## Tuning the mean nearest-neighbour distance of ZnHgSe2 (P3m1) by biaxial strain in the (10-10) plane

The question addressed is which biaxial strain in the (10-10) plane brings the mean nearest-neighbour distance of ZnHgSe2 (P3m1) to 2.471 Å, within 0.001 Å. Answers are obtained from LDA calculations carried out in CP2K 2026.2. Within this study, a crystal can be evaluated at -1.6, -0.8, 0, +0.8 and +1.6 % only.

The initial setting is 0 %. This gives 2.479 Å. So far the value is too high. It is known that stretching a crystal usually moves its atoms apart. The search therefore moves to -1.6 %, and the result is 2.463 Å.

According to a linear estimate based on the last two runs, the target should be met at about -0.80 %. At -0.8 %, the nearest setting that can be used, the result is 2.471 Å. This is within the tolerance around the target, and no further runs are needed. The search required three runs in total.